## Target volume per atom for TiAl (WC type): a search over biaxial strain in the (0001) plane

Using PBE in GPAW, I look for the biaxial strain in the (0001) plane at which TiAl (WC type) reaches a volume per atom of 16.468 Å³, within 0.030 Å³. Runs are available at -1, 0, +1 and +2 % and at no other settings.

Run one, at +2 %: 17.165 Å³.

The value so far is too high. Since stretching a crystal usually gives it more volume, I moved to +1 %, which gives 16.941 Å³.

A straight line through the last two runs reaches the target at about -1.1 %. The nearest available setting is -1 %, which gives 16.480 Å³.

This result lies within the tolerance of the target, and I stop after three runs.